## Searching crystals of space group Cm for a target band gap

Among 8 crystals of space group Cm, we looked for a band gap of 3.2 eV, within 0.1 eV. The band gap was computed with RPBE in GPAW for one candidate at a time. Before these calculations, the structures were relaxed with PBEsol.

The known mean atomic mass of every candidate is listed below.

\begin{tabular}{lr}
\hline
candidate & mean atomic mass (u) \\
\hline
Zn2Cd2SeS3 & 66.34 \\
AlGa3In2N6 & 45.82 \\
Ga2In4Sb2AsP3 & 84.17 \\
ZnCdHg4S6 & 97.71 \\
ScAlGa2O6 & 30.74 \\
ZnCdHg4Te6 & 145.48 \\
Al3In5As4P4 & 67.41 \\
ZnCdHg4Se6 & 121.16 \\
\hline
\end{tabular}

We guided the choice by a trend seen in earlier results for crystals of space group Cm. Those with a higher mean atomic mass mostly show a smaller band gap. For AlGa3In2N6, the first candidate, the band gap is 1.2 eV. The result falls short of the target. ScAlGa2O6, with its lower mean atomic mass of 30.74 u, gives 3.2 eV. This crystal meets the target of 3.2 eV, and the search ends.